Here the question is at what share of Hf replaced by Zr the band gap of HfSe2 (CdI2 type) comes to 1.616 eV within 0.010 eV, and it is answered by PBE0 calculations run in VASP 6.6.1. Structural relaxation had been carried out separately with PBE+D3(BJ), prior to the calculations reported here. Only the settings 0, 33.3, 66.7 and 100 % were accessible in the calculations.

Starting at 66.7 %, the calculation yields 1.416 eV. With the result too low and no direction yet known, a second calculation at 100 % gives 1.330 eV. The last step went the wrong way, so the next run is at 0 %, on the other side, and gives 1.613 eV. With this value inside the tolerance, the search is complete.